Which pressure gives GaN (wurtzite) a lattice parameter a of 3.1647 Å? The tolerance is 0.0030 Å. Runs with PBEsol in Quantum ESPRESSO settle this. Runs are available only at the following settings: 0, 3, 6, 9 and 12 GPa.

The first run, at 0 GPa, gives 3.1828 Å. The result up to now is too high. The relevant fact is that pressure usually shortens the lattice parameters. This points toward 6 GPa. At 6 GPa the value is 3.1516 Å. A linear estimate from the last two runs puts the target near 3.5 GPa. The run is made at 3 GPa, the closest setting. The result is 3.1667 Å. This value counts as a match for the target of 3.1647 Å. The search ends here.

Every run is listed in the table that follows. The rows keep the order in which the runs were made.

| pressure (GPa) | a (Å) |
|---|---|
| 0 | 3.1828 |
| 6 | 3.1516 |
| 3 | 3.1667 |